Finding the right biaxial strain in the (001) plane for the density of LaCo2B2 (I4/mmm)

Which biaxial strain in the (001) plane puts the density of LaCo2B2 (I4/mmm) at 7.336 g/cm³, allowing 0.010 g/cm³ either way? Runs with LDA in CP2K 2026.2 provide the answer. The calculations could be run only at -0.8, 0, +0.8 and +1.6 %.

The search begins at 0 %, which gives 7.311 g/cm³.
A known effect guides the next step: stretching a crystal usually lowers its density. The value so far is too low. So the search moves to -0.8 %. That run gives 7.377 g/cm³.
The search ends without a match. Settings -0.8 % and 0 % are neighbours, and the target of 7.336 g/cm³ lies between their results. Neither result is within the tolerance, though. The closer of the two is 0 %, at 7.311 g/cm³. A straight line between them would reach the target at about -0.30 %.